**Searching crystals of space group I-4m2 for a given elastic constant C13**

Which of 9 crystals of space group I-4m2 has an elastic constant C13 of 41 GPa, within 4 GPa? The elastic constant C13 is calculated with PBE in CP2K, one candidate at a time.

Below is the volume per atom for each candidate, as found in earlier calculations.

| candidate | volume per atom (Å³) |
|---|---|
| Y2TeSe2 | 34.372 |
| AlB2As3 | 16.970 |
| Hf2SiSnO8 | 12.053 |
| LaTaSiGeO8 | 12.648 |
| GeSnO4 | 12.854 |
| SiGeO4 | 9.945 |
| ZrHfS4 | 23.538 |
| Al3AsP2 | 21.758 |
| Ga2InN3 | 13.273 |

For crystals of space group I-4m2, earlier results link a larger volume per atom to a lower elastic constant C13 in most cases, which helps pick the next candidate. For GeSnO4, the first candidate, the elastic constant C13 comes out as 102 GPa. Too high. Next comes ZrHfS4, with a larger volume per atom of 23.538 Å³. Result: 24 GPa. A straight line through the last two results puts the target at a volume per atom of about 21.209 Å³. Al3AsP2 comes nearest among those left, at 21.758 Å³, and gives 55 GPa. The search for 41 GPa ends without a match. Results so far and the search rule point to a volume per atom between 21.758 Å³ and 23.538 Å³. None of the remaining candidates lies there. Of all three runs, the one for Al3AsP2 came closest, at 55 GPa.